**Selecting from crystals that contain silicon by longitudinal speed of sound**

One candidate at a time, the longitudinal speed of sound of 10 crystals that contain silicon is calculated with Tersoff in LAMMPS until one lies within 0.09 km/s of 19.40 km/s. Listed below is the volume per atom of every candidate, as obtained in earlier calculations.

```
candidate	structure	volume per atom (Å³)
SiGe9	R3m	22.3
Si3Ge7	R3m	21.8
Si13Ge	R3m	20.2
SiGe3	P-4m2	21.9
Si9Ge5	Cm	20.9
SiC3	Imm2	8.4
Si7Ge3	Cm	20.8
Si5Ge9	R3m	21.7
SiGe	Pmm2	21.3
SiGe	Pm	21.3
```

In earlier results for crystals that contain silicon, the longitudinal speed of sound is mostly lower where the volume per atom is larger. This is used to choose the next candidate.

The first candidate is SiGe (Pm), with a longitudinal speed of sound of 6.40 km/s. Too low. Next comes SiC3, whose volume per atom is smaller, at 8.4 Å³, and its result is 19.39 km/s. Here the search stops, since this crystal meets the target within the tolerance.